## The maximum zone-centre phonon frequency without LO shift across crystals with the zinc-blende structure: locating a target value

For 9 crystals with the zinc-blende structure, the maximum zone-centre phonon frequency without LO shift is computed candidate by candidate with PET-OMat-S in UPET until one reaches 298 cm⁻¹ within 10 cm⁻¹.

From earlier calculations, the candidates have the following bulk moduli:

| candidate | bulk modulus (GPa) |
|---|---|
| MgS | 55.28 |
| ZnSe | 55.62 |
| TiC | 158.93 |
| AlSb | 49.26 |
| ZnTe | 40.97 |
| NiN | 207.84 |
| ZnS | 69.47 |
| CuI | 40.58 |
| ZnO | 128.11 |

For crystals with the zinc-blende structure, a higher maximum zone-centre phonon frequency without LO shift is mostly found together with a higher bulk modulus, according to earlier results. Candidates are chosen accordingly.

1. For MgS, the first candidate, the calculated maximum zone-centre phonon frequency without LO shift is 322 cm⁻¹.
2. Since the result is too high, the next candidate has a lower bulk modulus. AlSb, with 49.26 GPa, gives 304 cm⁻¹.

This is the crystal that was sought, and the search ends.